Minimum direct gap of crystals of space group I-42d that contain oxygen: search for a target value

Calculations with r2SCAN in the unnamed plane-wave code were made, one candidate at a time, to find which of 9 crystals of space group I-42d that contain oxygen had a minimum direct gap of 1.55 eV within 0.20 eV.

Earlier calculations had already given the mean nearest-neighbour distance of every candidate. These values are listed below.

| candidate | mean nearest-neighbour distance (Å) |
|---|---|
| CO2 | 1.391 |
| LiAlO2 | 1.822 |
| SnO2 | 1.943 |
| Zn2SiO4 | 1.730 |
| GeO2 | 1.745 |
| RbPH2O4 | 1.462 |
| GaAgO2 | 1.978 |
| MgCdO2 | 2.028 |
| SiO2 | 1.612 |

The choice was guided by earlier results for crystals of space group I-42d that contain oxygen, in which a larger mean nearest-neighbour distance mostly went with a smaller minimum direct gap. The calculation for CO2, taken first, gave 8.97 eV. The result was too high. Next came MgCdO2, with a larger mean nearest-neighbour distance of 2.028 Å, which gave 1.67 eV. This crystal met the target within the tolerance, so the search ended here.